Here the goal is a band gap of 2.853 eV for GaAlN2 (P3m1), to within 0.010 eV, by adjusting the biaxial strain in the (0001) plane. I did the calculations with PBEsol in Quantum ESPRESSO 7.5. For this I'm restricted to runs at -2, -1, 0, +1 and +2 %.

At 0 % the first calculation gives 2.814 eV. That falls short of the target. With only one run the direction is unknown, so I checked +1 %, which gives 2.743 eV. From a linear estimate on the last two runs, the target should be at about -0.5 %. I went with -1 %, the nearest option, and it gives 2.856 eV. Since this is within the tolerance, I ended the search here.